## Target lattice parameter a in crystals of space group Pm-3m that contain silicon

Search among 17 crystals of space group Pm-3m that contain silicon for a lattice parameter a of 5.734 Å (tolerance 0.060 Å). Each candidate run separately, PBEsol in the unnamed plane-wave code.

Table of candidates with mean atomic mass, known in advance:

| candidate | mean atomic mass (u) |
|---|---|
| SiB6 | 13 |
| TiPd3Si8 | 49 |
| Co3RuSi8 | 42 |
| Pd3PtSi8 | 62 |
| Ca3SiO | 33 |
| Ca3SiN | 32 |
| NiPd3Si8 | 50 |
| NiRu3Si8 | 49 |
| NbSi3N4 | 29 |
| Pd3RuSi8 | 54 |
| Si4GeSn3 | 68 |
| Co3NiSi8 | 38 |
| CoPd3Si8 | 50 |
| Ni3RuSi8 | 42 |
| Hf3SiN4 | 77 |
| Ni3PdSi8 | 42 |
| Si4Ge3Sn | 56 |

The choice of candidates relies on earlier results for crystals of space group Pm-3m that contain silicon, in which a higher mean atomic mass has mostly come with a larger lattice parameter a.

NiPd3Si8 first. Result 5.666 Å. This is too low, so the next candidate has a higher mean atomic mass: Pd3RuSi8, with 54 u. It gives 5.697 Å. This is the crystal sought. Search closed.